### A screen of crystals of four elements by minimum direct gap

To find a crystal with a minimum direct gap of 0.404 eV within 0.100 eV among 12 crystals of four elements, candidates are calculated one after another with PBE in GPAW. Earlier calculations give the formation energy of each candidate, listed in the table below.

```
candidate             formation energy (eV/atom)
Sr2TiSi2O8 (P4bm)                        -2.9434
ZrHfGe2O8 (I-4m2)                        -2.5230
RbCa2Nb3O10 (P4/mmm)                     -2.7859
Li3LaBiP (P3m1)                          -0.8514
Ge2Sn2Te3Se (Cm)                         -0.2131
Mg4SiGeO8 (P3m1)                         -2.4819
ScIn3Cu4O8 (C2/m)                        -1.4141
KAgGeS3 (P2_1)                           -0.5843
Sr2VIrO6 (I4/m)                          -2.1693
TaAlPb2O6 (P4/mmm)                       -2.1607
CaZnPt3O8 (R3m)                          -1.0523
Sr2TiPbO6 (I4/m)                         -2.3795
```

For crystals of four elements, earlier results link a higher formation energy with a smaller minimum direct gap in most cases, which indicates where to look next. For CaZnPt3O8, the first candidate, the result is 1.425 eV. The next candidate, Ge2Sn2Te3Se, has a higher formation energy of -0.2131 eV/atom, chosen because the last result was too high. Its result is 0.448 eV. This crystal is the one sought, which ends the search after two runs.